PET-OMAD-S calculations in UPET are used to identify, among 10 crystals that contain germanium, a crystal whose maximum zone-centre phonon frequency without LO shift equals 676.7 cm⁻¹ within 30.0 cm⁻¹. One candidate is calculated at a time.

Below, the candidates are given with the mean nearest-neighbour distance known from earlier calculations.

```
candidate   structure  mean nearest-neighbour distance (Å)
Ge2SnC2           R3m                                2.105
W2Si3Ge            Cm                                2.599
ZrSi3Ge3C        P3m1                                2.229
GeSn        NiAs type                                2.871
La2CdPtGe2      P-6m2                                2.766
Si4GeSn2C5         Cm                                1.993
AgGeB        P6_3/mmc                                2.322
ScZrGa2Ge2       Amm2                                2.777
SiGe3Sn2N8         Cm                                1.947
Si9Ge             R3m                                2.355
```

Earlier results for crystals that contain germanium show that a larger mean nearest-neighbour distance mostly goes with a lower maximum zone-centre phonon frequency without LO shift, and this trend is used to guide the choice of candidates.

1. For W2Si3Ge, chosen as the starting candidate, the maximum zone-centre phonon frequency without LO shift is found to be 409.1 cm⁻¹.
2. The result lies below the target, and the next candidate is therefore AgGeB, whose mean nearest-neighbour distance is smaller at 2.322 Å. A value of 660.6 cm⁻¹ is obtained.

The target of 676.7 cm⁻¹ is thus met by this crystal, and no further candidates were examined.